Which of 15 crystals of four elements has a formation energy of −0.855 eV/atom, within 0.050 eV/atom? The formation energy is calculated for one candidate at a time with LDA in CP2K.

Earlier calculations provide the mean nearest-neighbour distance for every candidate, as shown below.

| candidate | structure | mean nearest-neighbour distance (Å) |
|---|---|---|
| Zn3HgTe2Se2 | P3m1 | 2.52 |
| YAlGa2N4 | Pm | 1.93 |
| Pb4TeSeS2 | P3m1 | 2.80 |
| Bi4NClO4 | C2/m | 2.30 |
| Mo4TeSe2S5 | Pm | 2.43 |
| GaInAsN | P3m1 | 2.22 |
| CuSbBr2F2 | P4mm | 2.35 |
| Ge2BiSbSe5 | Cm | 2.64 |
| ZnCd2SnO4 | Pmm2 | 2.04 |
| Al2Ga5Sb4As3 | R3m | 2.51 |
| Cr4S3Br4O | Pmm2 | 2.31 |
| SiGeSn6O16 | Pmmm | 1.91 |
| ScAl2InSe6 | Cm | 2.48 |
| Al2Ga4As3N3 | P3m1 | 2.08 |
| Ge2Bi2Te3S2 | Cm | 2.65 |

Among crystals of four elements, a larger mean nearest-neighbour distance has mostly gone with a higher formation energy in earlier results. The choice of candidates follows this rule.

Ge2Bi2Te3S2 is taken first and gives −0.136 eV/atom. Too high, so the search turns to a smaller mean nearest-neighbour distance, choosing Cr4S3Br4O (2.31 Å), which gives −1.044 eV/atom. A straight line through the last two results puts the target at a mean nearest-neighbour distance of about 2.38 Å. Of those left, CuSbBr2F2 comes nearest (2.35 Å) and gives −1.270 eV/atom. The result for CuSbBr2F2 moved away from the target, against the rule of thumb, so mean nearest-neighbour distance is not the only factor. To raise the result, Zn3HgTe2Se2, with a larger mean nearest-neighbour distance of 2.52 Å, is calculated next: −0.398 eV/atom. The last two results, joined by a straight line, point to a mean nearest-neighbour distance near 2.43 Å. Among those left, Mo4TeSe2S5 at 2.43 Å is closest, and it gives −0.864 eV/atom. This crystal meets the criterion, and the search concludes after five runs.